Calculations with HSE06 in VASP are made for one candidate at a time to find which of 11 crystals of three elements has a minimum direct gap of 6.02 eV to within 0.20 eV. Structures used here come from an earlier relaxation with PBEsol. Candidates and their known mean atomic masses:

\begin{tabular}{lrr}
\hline
candidate & structure & mean atomic mass (u) \\
\hline
ZrSi3O8 & R3m & 25.29 \\
MgZn3S4 & P3m1 & 43.59 \\
MgCdTe2 & P-4m2 & 97.98 \\
Cd4HgTe5 & R3m & 128.82 \\
Sr3SeS2 & P-3m1 & 67.66 \\
ScBiO3 & Cc & 60.39 \\
NbAlF8 & Amm2 & 27.19 \\
TaVO5 & Pmc2\_1 & 44.56 \\
Na3V6N11 & P4bm & 26.43 \\
ScTaO4 & C2/c & 48.32 \\
Al3Sb2As & Imm2 & 66.56 \\
\hline
\end{tabular}

For crystals of three elements, earlier results link a higher mean atomic mass to a mostly smaller minimum direct gap. The next candidate is chosen on that basis. First candidate: MgZn3S4. Calculated minimum direct gap: 3.58 eV. This is too low, so a crystal with a lower mean atomic mass is next: ZrSi3O8, with 25.29 u. It gives 6.06 eV. That matches the target of 6.02 eV, so this crystal is the one sought. The search is complete after two runs.